The goal is a crystal with an electron affinity of 0.950 eV, within 0.100 eV, from among 10 films with (110) faces that contain fluorine. Each candidate is computed separately using PBEsol in Quantum ESPRESSO.

The table lists the mean nearest-neighbour distance of each candidate, taken from earlier calculations.

| candidate | crystal structure | film | mean nearest-neighbour distance (Å) |
|---|---|---|---|
| BaZnF4(110) | Cmc2_1 | 12.1 Å | 2.0859 |
| RbNaF2(110) | P4/mmm | 10.6 Å | 2.4586 |
| CsKF2(110) | P4/mmm | 5.7 Å | 2.6721 |
| K2SiF6(110) | Fm-3m | 5.7 Å | 1.9214 |
| ZrNF(110) | half-Heusler | 9.1 Å | 2.1445 |
| SrF2(110) | fluorite | 16.3 Å | 2.4507 |
| LiAlF4(110) | P-43m | 8.8 Å | 1.7168 |
| Cs2InAgF6(110) | Fm-3m | 9.6 Å | 2.2900 |
| LiVF4(110) | I4_1/a | 5.1 Å | 1.8887 |
| KF(110) | rock salt | 11.3 Å | 2.5701 |

Earlier results for films with (110) faces that contain fluorine show that those with a larger mean nearest-neighbour distance mostly have a smaller electron affinity. This guides the choice.

Starting with LiVF4(110), the result is 5.102 eV. The value lies above the target. Next comes CsKF2(110), which has a larger mean nearest-neighbour distance, namely 2.6721 Å, and gives 0.811 eV. By a linear estimate from the last two results, the target corresponds to a mean nearest-neighbour distance near 2.6467 Å. KF(110), with 2.5701 Å, is the closest remaining candidate and gives 0.821 eV. The result falls short of the target. The next candidate should have a smaller mean nearest-neighbour distance, and RbNaF2(110), at 2.4586 Å, is chosen. It yields 0.983 eV. The search is complete. This crystal is the one that was looked for.